## Searching crystals of space group R3m for a wanted value of minimum direct gap

The target was a minimum direct gap of 2.6 eV, with a tolerance of 0.1 eV, and the candidates were 12 crystals of space group R3m. Each run used PBEsol+U in Quantum ESPRESSO 7.5 and covered a single candidate. The structures used here had first been relaxed with a different method, PBEsol.

We already had the mean atomic mass for all candidates, as shown in the table.

```
candidate   mean atomic mass (u)
ZnAlInO4                      39
CaTiO3                        27
MgAlInO4                      33
MgTiO3                        24
SrTiO3                        37
ZnS                           49
BaTiO3                        47
Zn2In2CdO6                    52
CuTeCN                        54
AlInCdO4                      45
PbTiO3                        61
Zn5SeS4                       53
```

Earlier data on crystals of space group R3m showed a higher mean atomic mass mostly paired with a smaller minimum direct gap. The next candidate was chosen with this in mind.

1. A first run was made for MgTiO3, giving 3.2 eV.
2. Being too high, the result led to the choice of MgAlInO4, a crystal with a higher mean atomic mass of 33 u, which yielded 2.8 eV.
3. From the last two results, a linear estimate gave a mean atomic mass of about 37 u. Of those not yet calculated, SrTiO3 was nearest at 37 u. It gave 2.6 eV.

With the value inside the tolerance around the target of 2.6 eV, this crystal was the answer, found after three runs.